Aim: a crystal among 9 crystals that contain tungsten with a formation energy of −0.1141 eV/atom, within 0.0100 eV/atom. Method: PBE+D3(BJ) in VASP, one candidate at a time.

From earlier calculations I already have the volume per atom for every candidate:

| candidate | structure | volume per atom (Å³) |
|---|---|---|
| ReWS4 | P-3m1 | 17.194 |
| WMoSe2S2 | R3m | 18.506 |
| W4Te7Se | Pm | 24.149 |
| TaWTe2S2 | P-6m2 | 21.148 |
| Ti2W2Se7S | Pm | 20.122 |
| HfW2MoS8 | P-6m2 | 18.239 |
| NbWSn2S8 | Cm | 20.510 |
| TiW3Te2Se6 | Pmm2 | 21.270 |
| TaWSe2S2 | Cm | 19.325 |

In earlier results for crystals that contain tungsten, the ones with a larger volume per atom have mostly shown a higher formation energy. This guides which candidate I try next.

1. The first candidate is Ti2W2Se7S, which gives −0.7985 eV/atom.
2. The last value is too low. I continue with W4Te7Se, whose volume per atom of 24.149 Å³ is larger, and get −0.1121 eV/atom.

This crystal is the one I was looking for, so the search ends here.